The goal is to find the biaxial strain in its plane that gives W2SeS3 (single layer) a mean nearest-neighbour distance of 2.4446 Å, within 0.0010 Å. Calculations with PBE in VASP 6.6.1 are used for this. Runs are possible only at the following settings: -2, -1, 0, +1 and +2 %.

I started at 0 %. This gives 2.4383 Å. So far the result is too low. Since stretching a crystal usually moves its atoms apart, the next setting should be +1 %. The run with +1 % gives 2.4448 Å.

The result matches 2.4446 Å within the tolerance. So the search stops after two runs. Interpolation between the runs suggests that 2.4446 Å is reached exactly at about +0.97 %.